At what pressure does the change in volume per atom of Al2Ga2AsP3 (Pm) reach -1.3 %, to within 0.1 %? We answer this with calculations using PBE in GPAW 26.7.0. The choice is restricted to 0.5, 1, 1.5 and 2 GPa, since these are the only settings at which a run can be made.

At 1.5 GPa, the starting point, the result is -1.9 %.

This is too low, and a single run does not tell us which way to go. A second run at 1 GPa gives -1.3 %. The search is finished, since this value is close enough to -1.3 %. It took two runs.